I sought the pressure at which the lattice parameter c of InAgBr2 (R3m) reaches 27.3413 Å within 0.0700 Å, using PBEsol calculations in VASP 6.6.1. Calculations can be carried out only at the following settings: 0, 1, 2, 3 and 4 GPa.

I began at 0 GPa and obtained 25.7359 Å. My first run, at an end of the range of settings, fell short of the target. With every remaining setting on one side of it, I continued with 2 GPa and obtained 26.9107 Å. From a linear estimate through the last two points, the target should lie at roughly 2.7 GPa. I chose 3 GPa as the nearest available setting, which gave 27.3593 Å. With this value inside the tolerance, I stopped the search after three runs in total.